## Finding the biaxial strain in the (001) plane that gives GaInH6N2F6 (Cm) the desired volume per atom

The aim here is to find the biaxial strain in the (001) plane at which the volume per atom of GaInH6N2F6 (Cm) reaches 10.38 Å³ within 0.02 Å³, using PET-OMat-S+D3(BJ) calculations in UPET. Runs are available at -2, -1, 0, +1 and +2 % and at no other settings, which means the setting in question can only be one of these.

The first run, at 0 %, gives 10.14 Å³. It is known that stretching a crystal usually gives it more volume. With the current value too low, this pointed the search toward +2 %, and the run there gave 10.37 Å³. Since the value is within the tolerance, the search ends at this run, having used two runs in total.